The aim is to establish the thickness of a hydrogen-capped film with (110) faces for which the electron affinity of Ge (diamond) lies within 0.03 eV of 3.78 eV. To this end, runs at several settings were made with PBE in CP2K. The available settings are restricted to 4, 6, 8 and 10 Å, and no intermediate values can be computed.

The initial run is made at 6 Å. It gives 3.54 eV. This is too low. Since a single run does not show in which direction to proceed, a second run is made at 4 Å. It gives 3.19 eV. The last step was in the wrong direction. A run on the opposite side, at 8 Å, gives 3.63 eV. The direction was right, the distance too small. A run at 10 Å, beyond the last setting, gives 3.79 eV. The result is thus close enough to the target, and the search is complete after four runs.